# Searching crystals that contain mercury for a given density

Among 14 crystals that contain mercury, I looked for one with a density of 9.04 g/cm³ to within 0.20 g/cm³, running vdW-DF-cx in SIESTA on one candidate after the other. The mean atomic mass is already known for every candidate and is listed below.

| candidate | mean atomic mass (u) |
|---|---|
| HgPbTe2 (R-3m) | 166 |
| KHgCl3 (cubic perovskite) | 69 |
| TiHgCl2O2 (Pmm2) | 59 |
| CdHgSeS (R3m) | 106 |
| Mg2Cd3Hg3S8 (P222) | 78 |
| CaLi4HgSn2 (R-3m) | 63 |
| ZnHg4Te5 (Imm2) | 151 |
| Cd2HgSeS2 (P3m1) | 95 |
| HgZnTe2 (P3m1) | 130 |
| AuHgPd2 (Heusler) | 153 |
| HgSnTeSe (P4/mmm) | 131 |
| Cs2Y2Hg2SeS5 (Amm2) | 90 |
| HgPSe3 (C2/m) | 94 |
| MgHgS2 (R3m) | 72 |

The choice follows a trend seen in earlier results for crystals that contain mercury: those with a higher mean atomic mass mostly have a higher density as well.

1. Starting with CaLi4HgSn2, the calculated density is 5.17 g/cm³.
2. That is too low, so the next pick has a higher mean atomic mass: HgZnTe2, with 130 u. It gives 6.60 g/cm³.
3. To bring the value up, the next candidate has a higher mean atomic mass: HgPbTe2 (166 u). The result is 8.94 g/cm³.

With this result inside the tolerance, the search is complete after three runs.